At which biaxial strain in the (100) plane does the density of NbBr4 (C2/m) reach 4.55 g/cm³, within 0.01 g/cm³? Calculations with r2SCAN+D3(BJ) in GPAW answer this. Calculations are available only at the following settings: 0, +1.5, +3 and +4.5 %.

At +3 %, the starting point, the result is 4.61 g/cm³. The value so far is too high. Since stretching a crystal usually lowers its density, the next setting lies on the side that corrects this, and it is +4.5 %. It gives 4.55 g/cm³. This lies within the tolerance of the target, so the search ends after two runs.